# Crystals of four elements: search by band gap

Among 12 crystals of four elements, we look for a band gap of 4.23 eV, within 0.07 eV. One candidate at a time, RPBE calculations in VASP give the band gap. We relax the crystal structures with PBEsol before these calculations.

Below, each candidate comes with its known mean atomic mass.

| candidate | mean atomic mass (u) |
|---|---|
| TiNi4SnO8 (F-43m) | 37.8 |
| HfAu2PbO4 (P-3m1) | 105.5 |
| ZrTiSi2O8 (P1) | 26.9 |
| Al6Sb3AsP2 (Pmm2) | 55.3 |
| Sr2MgB2S6 (C2/m) | 37.6 |
| Pd3PtSi2Ge2 (Pm) | 89.5 |
| SiGeSn2O8 (Cmmm) | 38.8 |
| Ni3IrSi2Ge2 (Pm) | 71.2 |
| AlBSbAs (R3m) | 58.6 |
| Ge3Sn3P5N3 (P-6) | 55.1 |
| ZnCdTeSe (R3m) | 96.1 |
| GaSbPN (Pm) | 59.1 |

The choice of candidates follows earlier results for crystals of four elements, in which those with a higher mean atomic mass mostly show a smaller band gap.

First comes Sr2MgB2S6, with a result of 1.68 eV. We need a higher result, so we take ZrTiSi2O8, with a lower mean atomic mass of 26.9 u. The calculation gives 4.23 eV. This is the crystal we look for, and no further candidates are needed.